Calculations with PET-MAD-S 1.6 in UPET are used to search 13 crystals that contain sulfur for one with a longitudinal speed of sound of 4.56 km/s, within 0.10 km/s. Only one candidate is calculated at a time. For all candidates, the mean atomic mass is known in advance. The values are as follows.

| candidate | structure | mean atomic mass (u) |
|---|---|---|
| AlInS3 | P6_3/mmc | 48 |
| Zn3Cd3Se2S4 | P3m1 | 68 |
| Mg7Te5SeS | Cm | 66 |
| MgZn2CdSe2S2 | Cmm2 | 61 |
| Zn8Te5Se2S | Pm | 84 |
| GaInTeS2 | Imm2 | 75 |
| CdCuS2 | P3m1 | 60 |
| Zn2CdHgS4 | Cm | 72 |
| Zn2AlAgSe3S | Cm | 67 |
| Ba2SnS4 | Ama2 | 75 |
| CsRbSI3Br3 | R3m | 97 |
| Be4CdSe2S3 | R3m | 40 |
| Cd5HgTe3S3 | P3m1 | 103 |

Among crystals that contain sulfur, a higher mean atomic mass has mostly been found to go with a lower longitudinal speed of sound. The choice of candidates is guided accordingly.

The search is begun with Zn3Cd3Se2S4, for which 4.32 km/s is obtained. Since the result falls short of the target, the next candidate should have a lower mean atomic mass. Mg7Te5SeS is chosen (66 u), and 4.06 km/s is obtained. The result for Mg7Te5SeS has moved away from the target, contrary to the rule of thumb, so the mean atomic mass is evidently not all that matters. The search is nevertheless continued. A value below the target calls for a crystal with a lower mean atomic mass. The choice falls on MgZn2CdSe2S2 (61 u), which yields 4.58 km/s. This crystal meets the target within the tolerance, and no further candidates are examined after three runs.